# Finding among crystals that contain aluminium a crystal with a target band gap

The exercise asked which of 16 crystals that contain aluminium had a band gap of 1.52 eV, within 0.10 eV. The band gap was calculated with revTPSS in VASP 6.6.1, one candidate at a time. Earlier calculations had given the mean nearest-neighbour distance for every candidate. These values are collected in the following table.

```
candidate	structure	mean nearest-neighbour distance (Å)
Cs2AlAgH6	Fm-3m	2.096
AlIn2P3	I-4m2	2.471
GaAl3N4	P-43m	1.905
AlAs	wurtzite	2.460
AlBAs2	P-4m2	2.221
NbAlPb2O6	Fm-3m	2.098
TaAl6Cu2Mo2	Cm	2.604
AlMoN2	P-3m1	2.060
TiTaNbAl5	P4/mmm	2.784
AlIn3SbAsP2	Pm	2.541
Al2InAsP2	I-4m2	2.428
Al3InN4	P-43m	1.943
Al3In2As3P2	Imm2	2.462
Mg2NbAlO6	Fm-3m	2.028
Al6CuIr	P-6m2	2.484
Al2SbP	P3m1	2.456
```

Earlier data on crystals that contain aluminium showed a larger mean nearest-neighbour distance mostly paired with a smaller band gap. The next candidate was chosen with this in mind.

1. For the first candidate, Al3In2As3P2, the calculation gave 1.41 eV.
2. The value lay below the target, so the search moved to a smaller mean nearest-neighbour distance. For Al2SbP, with 2.456 Å, the calculation gave 0.46 eV.
3. For Al2SbP, the result went the wrong way despite the rule of thumb. Clearly mean nearest-neighbour distance was not all that mattered, and the search continued. Since the value was below the target, the search moved to a smaller mean nearest-neighbour distance with AlBAs2, at 2.221 Å, which gave 0.66 eV.
4. The last value fell short of the target, so Mg2NbAlO6, with its smaller mean nearest-neighbour distance of 2.028 Å, was calculated next, giving 1.60 eV.

The value was close enough to 1.52 eV, and the search stopped with this crystal.